This search asks which of 12 crystals that contain aluminium has a formation energy of -1.49 eV/atom, within 0.09 eV/atom. We calculate the formation energy with PBE in VASP, one candidate at a time. Each candidate already has a mean nearest-neighbour distance from earlier calculations. The table collects these values.

\begin{tabular}{lrr}
\hline
candidate & structure & mean nearest-neighbour distance (Å) \\
\hline
AlInAg2O4 & P1 & 2.024 \\
ZnAl4CdO8 & C2/m & 1.887 \\
Al5Sb2AsP2 & P1 & 2.463 \\
Al5SbAs2P2 & I-4m2 & 2.466 \\
AlCuAg2 & P3m1 & 2.665 \\
LuYAl2O6 & R32 & 1.964 \\
Ta2NbAl9 & C2/m & 2.724 \\
TiAl2W & P3m1 & 2.788 \\
AlGa5PN5 & Cm & 1.989 \\
Al2NiIrRu & I4mm & 2.484 \\
Al12Sb2As9P & Pm & 2.477 \\
TiAl10W & P312 & 2.775 \\
\hline
\end{tabular}

Among crystals that contain aluminium, a larger mean nearest-neighbour distance mostly goes with a higher formation energy, according to earlier results. The search uses this to pick candidates. TiAl10W comes first and gives a formation energy of -0.17 eV/atom. Too high, so we choose Al5Sb2AsP2, whose mean nearest-neighbour distance is smaller at 2.463 Å. Its result is -0.38 eV/atom. That is too high, so the next candidate has a smaller mean nearest-neighbour distance: AlInAg2O4, at 2.024 Å. It gives -1.47 eV/atom. This crystal meets the target, and the search ends.